Search among 8 crystals that contain aluminium for a band gap of 0.35 eV, within 0.06 eV. Each band gap is calculated separately, with PBEsol in FLEUR MaX-R8.1. The geometries come from an earlier relaxation with PBE.

The mean atomic mass of each candidate is already known:

| candidate | structure | mean atomic mass (u) |
|---|---|---|
| MnAl4CoNi4 | P4mm | 45.66 |
| YAlNi | P-62m | 58.19 |
| ScAlBi2 | R3m | 122.47 |
| Al6CoAu | P-6m2 | 52.22 |
| Ga3AlN4 | R-3m | 36.52 |
| AlAgO2 | R-3m | 41.71 |
| ScAlCu2O4 | P-3m1 | 32.88 |
| SrTiAl2O6 | I-42m | 28.54 |

Earlier results for crystals that contain aluminium show a trend. Those with a higher mean atomic mass mostly have a smaller band gap. This guides the choice.

The search begins with MnAl4CoNi4, whose band gap is 0.00 eV. The last result is too low. So a crystal with a lower mean atomic mass is next: ScAlCu2O4, with 32.88 u. It gives 1.72 eV. Linear estimate from the last two results: a mean atomic mass of about 43.06 u. The nearest remaining candidate is AlAgO2 (41.71 u). Result: 1.36 eV. After three runs, no crystal was found. The wanted crystal should have a mean atomic mass from 41.71 u to 45.66 u. This follows from the results and from the rule that guided the search. None of the remaining candidates falls in that window. The nearest value came from MnAl4CoNi4: 0.00 eV.